At which biaxial strain in the (0001) plane does the band gap of Na3Sb (P6_3/mmc) reach 0.80 eV, within 0.01 eV? Calculations with rSCAN in GPAW answer this. Calculations can be done at -2, -1, 0, +1 and +2 % and at no other setting.

A first calculation at 0 % yields 0.84 eV.

The result exceeds the target, and a single run gives no direction. A second run at +1 % yields 0.81 eV. The result lies close enough to 0.80 eV, so the search stops after two runs.